**Exercise: finding a target elastic constant C44 among crystals that contain barium**

Among 12 crystals that contain barium, which one has an elastic constant C44 of 45.8 GPa, to within 2.0 GPa? Each candidate is calculated in turn with PET-OMAD-S, using UPET 0.3.1.

The table below lists the volume per atom of every candidate, taken from earlier calculations.

```
candidate   structure  volume per atom (Å³)
BaSrZr2O6      P4/mmm                 14.35
BaAlGe          P-6m2                 27.53
BaIn2          P4/nmm                 33.17
Ba2PI            R-3m                 39.01
BaHf2W2S6      P4/mmm                 19.64
Ba2Hg          I4/mmm                 42.48
BaRu2As2       I4/mmm                 20.81
BaAgAs          P-6m2                 27.08
BaSrPt2As2      P-3m1                 24.29
BaGa3Pt          I4mm                 21.36
BaPd2P2        I4/mmm                 18.37
BaMgSi         P4/nmm                 27.33
```

For crystals that contain barium, previous calculations suggest that as the volume per atom rises, the elastic constant C44 tends to fall. We choose the next candidate on that basis. We start with Ba2PI. Its elastic constant C44 is calculated to be 16.0 GPa. To bring the value up, we pick a crystal with a smaller volume per atom: BaAgAs, at 27.08 Å³. This gives 20.1 GPa. This is too low, so the next candidate should have a smaller volume per atom: BaSrZr2O6, with 14.35 Å³. It gives 72.1 GPa. A straight line through the last two results puts the target at a volume per atom of about 20.79 Å³. Of the remaining candidates, BaRu2As2 comes nearest (20.81 Å³), and it gives 34.1 GPa. The last two results, joined by a straight line, point to a volume per atom near 18.82 Å³. We therefore try BaPd2P2 (18.37 Å³), the nearest remaining candidate, and obtain 59.8 GPa. From a straight line through the two most recent results, we need a volume per atom of about 19.70 Å³. BaHf2W2S6, with 19.64 Å³, is the closest of the remaining candidates and gives 48.8 GPa. Over six runs, no crystal matched. Taking the results and the search rule together, the volume per atom of the crystal sought ought to lie between 19.64 Å³ and 20.81 Å³. No candidate left untried has a value in that range, so the search ends here. The best result was 48.8 GPa, for BaHf2W2S6.